Finding the biaxial strain in the (001) plane that gives Al3Co (P4/mmm) the wanted mean nearest-neighbour distance

This search looks for the biaxial strain in the (001) plane that brings the mean nearest-neighbour distance of Al3Co (P4/mmm) to 2.543 Å, within 0.001 Å, using r2SCAN+rVV10 in the unnamed plane-wave code. Runs are possible only at 0, +0.8, +1.6 and +2.4 %.

Run one is at 0 % and gives 2.516 Å. Stretching a crystal usually moves its atoms apart. With the current value too low, that points to +0.8 %, which gives 2.526 Å. The last two runs give a linear estimate of about +2.16 %. Nearest available: +2.4 %, with 2.543 Å. This is within the tolerance, so the search ends.